### Finding a crystal with a chosen substitution energy among bismuth-doped crystals

Which of 13 bismuth-doped crystals has a substitution energy of 6.4 eV, within 0.2 eV? To find out, I calculated the substitution energy with PBE in the unnamed code for one candidate after another.

Here are the candidates with their distance to the site's neighbours, as found in earlier calculations:

```
candidate    crystal structure                                                               defect  mean distance to neighbours (Å)
WSiC2                   P6_3mc                                           Bi-doped, cell of 32 atoms                           2.2896
SiGe4Sn3                    Cm                                           Bi-doped, cell of 32 atoms                           2.8256
Ti3WO8                    Cmmm                                           Bi-doped, cell of 24 atoms                           2.2930
Ge2Sb2Te5                   Cm                                           Bi-doped, cell of 36 atoms                           3.1634
VSi2                    P6_422                                           Bi-doped, cell of 27 atoms                           2.7326
GaSe                         –                                    Bi-doped, sheet, cell of 36 atoms                           2.7869
Ga4FeAgSe8                  C2                                           Bi-doped, cell of 28 atoms                           2.7934
Cd5Hg2Te6Se               Imm2                                           Bi-doped, cell of 28 atoms                           2.8898
MnCdTe2                   Cmmm                                           Bi-doped, cell of 32 atoms                           3.0330
Cd2GeSnO6                   R3                                           Bi-doped, cell of 40 atoms                           2.1820
MnAl2O4                 spinel                                           Bi-doped, cell of 56 atoms                           2.2112
CsCaCl3                   Cmmm  Bi-doped, −1.5% biaxial strain in the (110) plane, cell of 30 atoms                           2.8847
HfSiN2O                   P2_1                                           Bi-doped, cell of 30 atoms                           2.2021
```

The choice of candidates follows earlier results for bismuth-doped crystals: there, those whose distance to the site's neighbours is larger mostly have a substitution energy that is lower. First I calculated Bi-doped Cd5Hg2Te6Se and got 1.6 eV. Since the result was too low, the next candidate needed a smaller distance to the site's neighbours. I chose Bi-doped HfSiN2O, with 2.2021 Å, and got 6.4 eV. Since this result is within the tolerance, I stopped here. This is the crystal the search was for.